I want to know at what biaxial strain in the (001) plane the density of TiPtSi2 (Pmn2_1) comes to 7.82 g/cm³, within 0.01 g/cm³, and I determine this from PBE calculations run in VASP 6.6.1. I can run the calculation at 0, +1, +2 and +3 % and at no other setting.

The first run, at +3 %, gives 7.73 g/cm³.

Status: the value is too low. From physics, stretching a crystal usually lowers its density. I therefore ran +2 % next, which returned 7.82 g/cm³.

This is close enough to the target of 7.82 g/cm³, and the search ends after two runs.